Aim: find the biaxial strain in the (001) plane at which Li2BiAsF12 (P-1) has a density of 3.73 g/cm³, within 0.01 g/cm³. The runs use PBE in the unnamed code. Worth bearing in mind that runs are limited to -0.8, 0, +0.8 and +1.6 %.

At 0 % the calculation returns 3.83 g/cm³. Because stretching a crystal usually lowers its density, and the current value is too high, +1.6 % is the setting to try next. It gives 3.73 g/cm³. That is near enough to 3.73 g/cm³. Search finished after two runs.